## Screening point defects in crystals that contain scandium for a target defect formation energy

Which of 12 point defects in crystals that contain scandium has a defect formation energy of 8.84 eV, within 0.30 eV? The candidates are calculated one by one with PBEsol in VASP.

The outward shift of the neighbours of each candidate is known from earlier calculations and is listed below.

| candidate | crystal structure | defect | mean outward shift of neighbours (Å) |
|---|---|---|---|
| Sc2InN3 | Immm | Sc-on-In antisite, +2.4% biaxial strain in the (001) plane, cell of 30 atoms | -0.06 |
| Mg2Sc | P6_3/mmc | Sc vacancy, cell of 23 atoms | -0.02 |
| Sc2AlGaN4 | I-4 | Ga vacancy, cell of 31 atoms | 0.43 |
| ScAl2 | cubic Laves | Al-on-Sc antisite, cell of 24 atoms | 0.01 |
| MgSc2S4 | spinel | S vacancy, cell of 27 atoms | -0.12 |
| Sc4AlN5 | C2/m | Sc vacancy (site 1 of 2), cell of 29 atoms | 0.12 |
| Sc2TaNbO8 | P2 | O vacancy (site 4 of 4), cell of 23 atoms | 0.01 |
| ScAl2BiO6 | R3 | Bi vacancy, cell of 39 atoms | 0.09 |
| Sc5Al3N8 | P-6m2 | N vacancy (site 2 of 5), cell of 47 atoms | 0.04 |
| ScGa2InO6 | R3 | Ga vacancy (site 1 of 2), cell of 39 atoms | 0.21 |
| ScAl2P3 | P-6m2 | Al-on-Sc antisite, cell of 24 atoms | -0.03 |
| Sc5InN6 | C2/m | N vacancy (next to 1 In and 5 Sc), cell of 35 atoms | 0.05 |

Among point defects in crystals that contain scandium, a larger outward shift of the neighbours has mostly gone with a higher defect formation energy in earlier results, and the search makes use of this.

The first candidate is the S vacancy in MgSc2S4, whose defect formation energy comes out as 4.13 eV.

With the value too low, the N vacancy in Sc5InN6 is chosen next for its larger outward shift of the neighbours of 0.05 Å. Its result is 2.79 eV.

The value obtained for the N vacancy in Sc5InN6 departs from the target rather than approaching it. This shows that the outward shift of the neighbours is not the only relevant factor, and further candidates are considered. Since the value is too low, a candidate with a larger outward shift of the neighbours follows, namely the Ga vacancy in ScGa2InO6 with 0.21 Å. The calculation gives 8.94 eV.

This crystal is the one looked for, and no further candidates need to be examined.